Search for a specified basal-plane product of resistivity and mean free path in crystals of space group P4/nmm

Using r2SCAN in the unnamed code, we calculate the basal-plane product of resistivity and mean free path of 13 crystals of space group P4/nmm one by one until a value of 12.37 ×10⁻¹⁶ Ω m², within 1.00 ×10⁻¹⁶ Ω m², is found.

Values of volume per atom for all candidates, known from earlier calculations, are collected in the table below.

```
candidate  volume per atom (Å³)
NbAlC                    13.068
TiTaCu                   15.471
TaSiGe                   15.306
TiTaSi                   16.517
ZrTaSi                   18.145
TaSiP                    15.082
InCu2                    15.496
ScHfSn                   23.331
TiCuW                    14.577
HfTaSi                   17.704
NaCdSi                   22.983
NaAlSi                   20.622
ScHfAl                   22.020
```

Earlier results for crystals of space group P4/nmm show that those with a larger volume per atom mostly have a larger basal-plane product of resistivity and mean free path. This guides the choice of candidates. For TiTaCu, the first candidate, the basal-plane product of resistivity and mean free path comes out as 6.13 ×10⁻¹⁶ Ω m². Since the result falls short of the target, the next candidate has a larger volume per atom. This is TiTaSi (16.517 Å³), which gives 12.05 ×10⁻¹⁶ Ω m². With a result matching 12.37 ×10⁻¹⁶ Ω m², this crystal is the one sought, identified after two runs.